The aim is to find the strain along [010] under uniaxial stress at which the density of Fe5Ni3 (C2) equals 8.676 g/cm³, within a tolerance of 0.004 g/cm³. The calculations use PBEsol in VASP. The set of settings at which calculations were possible is limited to -4.5, -3, -1.5 and 0 %.

The first calculation, at -3 %, gives 8.741 g/cm³.

The search has so far produced a value that is too high. As stretching a crystal usually lowers its density, the next run is made at 0 %, which returns 8.674 g/cm³. This value meets the target of 8.676 g/cm³ within the tolerance, so no further runs are required.